# The pressure at which PtWS4 (P2/m) attains a chosen volume per atom

We next determine the pressure that gives PtWS4 (P2/m) a volume per atom of 18.473 Å³, within 0.030 Å³, through a series of r2SCAN+rVV10 calculations in the unnamed plane-wave code. Runs are available at 0, 0.5, 1 and 1.5 GPa and at no other settings.

Our first calculation was done at 0 GPa. It yields 19.140 Å³. The value so far is too high. Since pressure lowers the volume per atom, the next run moved to 1 GPa, which gave 18.661 Å³. From a straight line through the last pair of results, the target should be reached near 1.39 GPa. The nearest setting available to us is 1.5 GPa, and it yields 18.466 Å³. This meets the target of 18.473 Å³ within the tolerance, which concludes the search.